# Target band gap: a search across crystals of space group Pm

This section describes how I searched 13 crystals of space group Pm for a band gap of 0.36 eV (within 0.05 eV), computing the band gap for each candidate in turn with LDA in SIESTA 5.4.2. Prior to these calculations, the crystal structures were relaxed with rVV10. Each candidate's mean atomic mass is known in advance, as shown in the table below.

| candidate | mean atomic mass (u) |
|---|---|
| Cd3SnTe2Se2 | 109 |
| CdSn5O6 | 67 |
| WMo3Se12 | 89 |
| SnPb3Te2Se2 | 144 |
| ZnGeSn2O4 | 55 |
| Sn4TeSeS2 | 93 |
| WMo3S12 | 54 |
| Ge3SnTe2Se2 | 94 |
| CdSn5S6 | 75 |
| WMo3O12 | 41 |
| Hg3SnTe2Se2 | 142 |
| WMoO6 | 47 |
| Bi4Se3S3 | 117 |

Among crystals of space group Pm, a higher mean atomic mass has mostly gone with a smaller band gap in earlier results, and I chose candidates accordingly. The band gap of CdSn5S6, the first candidate, is 0.55 eV. The value is above the target. Moving to a higher mean atomic mass, I calculated WMo3Se12, whose mean atomic mass is 89 u, and found 0.31 eV. With this result, the crystal meets the target value 0.36 eV, and no further candidates were needed.